## Biaxial strain in the (0001) plane required for a target density in ZrHfSnS6 (P3m1)

This entry documents a search for the biaxial strain in the (0001) plane at which ZrHfSnS6 (P3m1) attains a density of 5.04 g/cm³ (tolerance 0.01 g/cm³), using PBE+D3(BJ) in GPAW. Calculations are available only at the following settings: -2, -1, 0, +1 and +2 %.

Starting at 0 %, the value obtained is 4.89 g/cm³. As stretching a crystal usually lowers its density, and the value obtained so far was too low, the search continued with -2 %. The result was 5.04 g/cm³. With this result the target of 5.04 g/cm³ is met within the tolerance, and the search ends.